Among 14 crystals that contain carbon, a crystal with a longitudinal speed of sound of 5.119 km/s ± 0.100 km/s is sought. Candidates are calculated one after another using UPET at the PET-OMat-S level.

Known values of the mean atomic mass for all candidates are given in the following table.

<table>
<tr><th>candidate</th><th>structure</th><th>mean atomic mass (u)</th></tr>
<tr><td>Ta2SeC</td><td>Imm2</td><td>113</td></tr>
<tr><td>Ti3V3Tl2C2</td><td>P-4m2</td><td>73</td></tr>
<tr><td>HfWCN</td><td>R3m</td><td>97</td></tr>
<tr><td>HfTaAlC</td><td>P-3m1</td><td>100</td></tr>
<tr><td>Ti4AlCN4</td><td>R3m</td><td>29</td></tr>
<tr><td>HfSiC2</td><td>R3m</td><td>58</td></tr>
<tr><td>Hf8C5N</td><td>C222</td><td>107</td></tr>
<tr><td>Nb2Cr2CN</td><td>P4mm</td><td>53</td></tr>
<tr><td>HfTiC2</td><td>P4/mmm</td><td>63</td></tr>
<tr><td>Ti2RuC2N</td><td>P-3m1</td><td>39</td></tr>
<tr><td>TiW2CN2</td><td>Amm2</td><td>76</td></tr>
<tr><td>Mn6GaInC2</td><td>R-3m</td><td>54</td></tr>
<tr><td>Si4Ge3C</td><td>P-43m</td><td>43</td></tr>
<tr><td>Ge3C</td><td>P-3m1</td><td>57</td></tr>
</table>

For crystals that contain carbon, earlier results indicate that the longitudinal speed of sound is mostly lower where the mean atomic mass is higher. The candidates are chosen on this basis.

The search begins with HfSiC2, giving 5.681 km/s. To bring the value down, the search moved to a higher mean atomic mass: Ti3V3Tl2C2, with 73 u, gave 5.158 km/s. This is within the tolerance of the target, so this crystal is the one sought, and the search was ended after two runs.